Calculations with WC in GPAW are used to identify which of 8 films with (11-20) faces that contain tellurium reaches an ionisation energy of 5.9 eV, within 0.1 eV, by taking the candidates one at a time. The structures used here were not relaxed with the same method but had been relaxed beforehand with PBEsol. Before the search begins, it helps to recall the band gap of each candidate, which earlier calculations have already provided. These values are given in the following table.

```
candidate,crystal structure,film,band gap (eV)
Zn2Cd2TeS3(11-20),–,"8 Å, Te at the surface",2.15
Zn2TeS(11-20),R3m,4.0 Å,2.89
Mg3HgTe2S2(11-20),P3m1,8.6 Å,1.83
Mg3Te2S(11-20),P-3m1,10.0 Å,0.44
MgZnTe2(11-20),P3m1,4.4 Å,3.02
SnPbTe2(11-20),R-3m,9.0 Å,0.69
Ge3TeSeS(11-20),P3m1,7.9 Å,0.76
HgCdTe2(11-20),R3m,9.2 Å,1.01
```

The choice of candidates is guided by what earlier results show for films with (11-20) faces that contain tellurium, namely that those with a larger band gap mostly have a higher ionisation energy.

The first candidate is Mg3HgTe2S2(11-20), and its ionisation energy comes out as 5.5 eV. The result falls short of the target. We therefore choose Zn2TeS(11-20), with its larger band gap of 2.89 eV, and the calculation gives 5.7 eV. Since the value lies below the target, we turn to a crystal with a larger band gap, namely MgZnTe2(11-20) with 3.02 eV, and obtain 5.9 eV. This is within the tolerance around the target of 5.9 eV, so the crystal sought has been found.